# Finding the pressure at which H17C20N2ClO4 (P1) reaches a given lattice parameter a

In this exercise we look for the pressure at which H17C20N2ClO4 (P1) has a lattice parameter a of 5.091 Å, within 0.010 Å. The calculations are done with rVV10 in the unnamed plane-wave code. Only the settings 0, 1.5, 3 and 4.5 GPa are open to calculation, so the search proceeds over this list alone.

We begin at 0 GPa and obtain 5.468 Å. So far the value is too high. Since pressure usually shortens the lattice parameters, the next setting should lie on the side that corrects this, and we therefore try 3 GPa, which gives 5.121 Å. That moved towards the target without reaching it, so the next run goes on to 4.5 GPa and yields 5.073 Å. The search therefore ends without a setting that satisfies the tolerance. Between the neighbouring settings 3 GPa and 4.5 GPa the result passes through the target of 5.091 Å, but neither run lands close enough to it. The best we can offer is 4.5 GPa, with 5.073 Å. Interpolating linearly between the two results, we would expect to reach the target at about 3.9 GPa.